This part of the data set records a search for the biaxial strain in the (0001) plane that brings the maximum atomic spin moment of TiCo6Si3Ge3 (P3m1) to 0.28 μB, to within 0.01 μB, using calculations with PBE in VASP. Because runs are possible only at -3, -2, -1 and 0 %, any setting outside this list lies beyond what the data set can address.

A first calculation at 0 % returns 0.18 μB.
The search began at one end of the settings, where the result turned out too low. Only one direction was left open after that, and the following run, at −1 %, gave 0.28 μB.
The result falls within the tolerance around the target 0.28 μB, which ended the search after two runs.